### Finding the strain along [111] under uniaxial stress that gives Cu2O (Pn-3m) a chosen transverse strain

Here the transverse strain of Cu2O (Pn-3m) should come out at -0.714 %, within 0.100 %. The unknown is the strain along [111] under uniaxial stress. We search for it with PBEsol runs in VASP. Runs are only possible at -3, -1.5, +1.5 and +3 %.

To begin, we take -3 %. This yields 1.405 %. So far the value is too high. Since a crystal that is stretched in one direction usually shrinks across it, the search moves to -1.5 %. The result is 0.715 %. A straight line through the last two runs reaches the target at about +1.6 %. The nearest setting available is +1.5 %. It gives -0.731 %. That lies within the tolerance. The search is complete after three runs.